The aim is the biaxial strain in the (001) plane that brings the density of PtSn2 (fluorite) to 10.948 g/cm³, within 0.010 g/cm³. Calculations with PBEsol in GPAW 26.7.0 answer this. Runs exist for -2.4, -1.6, -0.8 and 0 % and for no other setting.

At 0 %, the first run yields 10.733 g/cm³. As stretching a crystal usually lowers its density and the result so far is too low, the search moves to −0.8 %, giving 10.799 g/cm³. A linear estimate from the last two runs puts the target at about −2.61 %. The nearest setting available is −2.4 %, which gives 10.945 g/cm³. The target of 10.948 g/cm³ is thus met within tolerance, after three runs.